For AlGaO3 (Cm), the strain along [001] under uniaxial stress was sought at which the volume per atom equalled 10.03 Å³ to within 0.01 Å³. All runs used PBEsol in VASP. The available runs covered -2, -1, 0, +1 and +2 %, and nothing in between or beyond.

The search started at 0 %, which gave 10.00 Å³.

It was known that stretching a crystal usually gives it more volume. As the current value was too low, the search moved to +1 %, which gave 10.03 Å³.

This satisfied the target value, 10.03 Å³, within the tolerance. The search was stopped after two runs.